Finding a crystal with a target effective hole mass among crystals that contain selenium

Our target is an effective hole mass of 0.43 mₑ, with a tolerance of 0.02 mₑ, somewhere among 13 crystals that contain selenium. We calculate the candidates one by one with LAK in VASP. The geometries used here come from an earlier relaxation with r2SCAN. Earlier calculations have already provided the band gap of these candidates. They are listed here.

```
candidate            band gap (eV)
MgCd4HgSe3S3 (Cm)            1.464
Ge2SnTe2Se (P3m1)            0.631
CdHgSeS (P3m1)               0.468
Zn2Cd3HgSe6 (Cm)             1.117
Pb6Te5Se (P-3m1)             1.168
Li3AgSe2 (R-3m)              2.239
Cd3HgPb2Te4Se2 (Cm)          1.257
Zn2Cd4Se5S (P3m1)            1.524
Cd2PbTe2Se (Cm)              1.577
Cd4Te2SeS (Pm)               0.752
Bi2Sb2Te4SeS (Cm)            0.765
CdHg3Pb2Te4Se2 (Cm)          0.916
SnPb4Se2S3 (I4mm)            0.367
```

For crystals that contain selenium, earlier results suggest that the effective hole mass is mostly larger when the band gap is larger. The choice of candidates follows this trend. For the first candidate, CdHgSeS, the calculation gives 0.16 mₑ. Since the value is too low, we pick Cd3HgPb2Te4Se2, whose band gap is larger at 1.257 eV. The calculation gives 0.56 mₑ. Drawing a straight line through the last two results, we expect the target near a band gap of 1.001 eV. The closest remaining candidate is CdHg3Pb2Te4Se2 at 0.916 eV, which gives 0.57 mₑ. Against the rule of thumb, CdHg3Pb2Te4Se2 takes us further from the target. Clearly other factors matter besides the band gap, so the search continues. Since the value is too high, we pick Ge2SnTe2Se, whose band gap is smaller at 0.631 eV. The calculation gives 0.19 mₑ. Fitting a straight line to the last two results places the target at a band gap of about 0.811 eV. Bi2Sb2Te4SeS, at 0.765 eV, is the closest of those left, and its result is 0.43 mₑ. Since this matches 0.43 mₑ within the tolerance, the search ends with this crystal.